**Search over thickness of a film with (100) faces for a set band gap in WO3 (P4/ncc)**

At what thickness of a film with (100) faces does the band gap of WO3 (P4/ncc) reach 1.50 eV, within 0.08 eV? Calculations with PBE in VASP 6.6.1 answer this. Only 5.3, 8, 10.7 and 13.4 Å can be used as settings.

At 8 Å, the first result is 1.86 eV. The value lies above the target. A second point is needed. At 10.7 Å, the result is 1.44 eV. This lies close enough to the target of 1.50 eV. The search stops after two runs.